The question was which of 12 crystals of space group Cm that contain phosphorus had a bulk modulus of 162.3 GPa, within 0.8 GPa. I calculated the bulk modulus for one candidate at a time with PET-OMAD-S in UPET. Values of volume per atom for all candidates were available from earlier calculations, as follows:

| candidate | volume per atom (Å³) |
|---|---|
| AlGaIn4P6 | 23.59 |
| NbWAsP3 | 15.56 |
| Al6AsP5 | 20.84 |
| In5AsP4 | 25.94 |
| In8AsP7 | 25.85 |
| Ga5AsP4 | 20.59 |
| Ga3In3As2P4 | 23.62 |
| In4AsP3 | 26.08 |
| AlGaIn4Sb2P4 | 26.24 |
| Al3In3As5P | 24.91 |
| Al5AsP4 | 20.93 |
| AlIn4P5 | 24.29 |

For crystals of space group Cm that contain phosphorus, a larger volume per atom had mostly gone with a lower bulk modulus in earlier results. I chose candidates with that in mind.

The search began with Al6AsP5, for which I got 79.9 GPa. Too low, so I moved to a smaller volume per atom and tried NbWAsP3, whose volume per atom is 15.56 Å³. The result was 161.8 GPa. That was within the tolerance of the target, so this crystal was the one I was looking for.